Tuning the in-plane stress of NiPdPt2Si4 (Pm) by biaxial strain in the (100) plane

At which biaxial strain in the (100) plane does the in-plane stress of NiPdPt2Si4 (Pm) come to 2.296 GPa, within 0.500 GPa? The question is addressed by calculations with MACE-MPA-0, carried out in MACE. Runs can be carried out at -2, -1, +1 and +2 %, and at no other settings.

At +2 %, the initial calculation yields 4.427 GPa. It is known that more stretching needs more tensile stress. With the current value too high, the search therefore continues at −1 %, where the result is −2.508 GPa. A linear estimate based on the last two results gives about +1.1 %. At +1 %, the nearest available setting, the value is 2.336 GPa. With this value inside the tolerance, no further runs are needed.